Which of 11 crystals of three elements has a longitudinal speed of sound of 4.029 km/s, within 0.200 km/s? We calculated the longitudinal speed of sound with SevenNet-0 in SevenNet, one candidate at a time. As a starting point, the table below lists the mean nearest-neighbour distance of each candidate as obtained in earlier calculations.

\begin{tabular}{lrr}
\hline
candidate & structure & mean nearest-neighbour distance (Å) \\
\hline
Al4BP5 & Cm & 2.2314 \\
Li3SbO4 & I4/mmm & 2.0330 \\
YTaO4 & P2\_1 & 2.0503 \\
Ni2CuPt12 & I4/m & 2.7019 \\
ZrHf4Al3 & P-6m2 & 3.0408 \\
Mg2Sb2O7 & C2/m & 1.9370 \\
AlCuIr & P3m1 & 2.5340 \\
MgSiO3 & C2/m & 1.7114 \\
CaTa2O6 & P4\_2/mnm & 2.0350 \\
SrZrO3 & cubic perovskite & 2.2727 \\
MgPbSe2 & R-3m & 2.8730 \\
\hline
\end{tabular}

Among crystals of three elements, a larger mean nearest-neighbour distance has mostly been found together with a lower longitudinal speed of sound in earlier results, and the selection of candidates was guided accordingly. The first candidate, Al4BP5, gives a longitudinal speed of sound of 7.815 km/s. With the value above the target, the search moved to MgPbSe2, a crystal with a larger mean nearest-neighbour distance (2.8730 Å), which gives 3.888 km/s. With the tolerance met, this crystal is identified as the one sought.